## The mean nearest-neighbour distance of SrTiO3 (I4/mcm) as a function of biaxial strain in the (001) plane

We search for the biaxial strain in the (001) plane that brings the mean nearest-neighbour distance of SrTiO3 (I4/mcm) to 2.0663 Å within 0.0020 Å, using AM05+U in VASP 6.6.1. Runs are available at -3, -2, -1 and 0 % and at no other setting.

A first calculation at -1 % gives 2.0875 Å. With the value too high, the study turns to the side that the physics favours, because stretching a crystal usually moves its atoms apart. It runs -2 % and obtains 2.0769 Å. A straight line through the last two runs reaches the target at about -3.0 %. The nearest available setting, -3 %, gives 2.0675 Å. The value is close enough to the target, so the search concludes after three runs.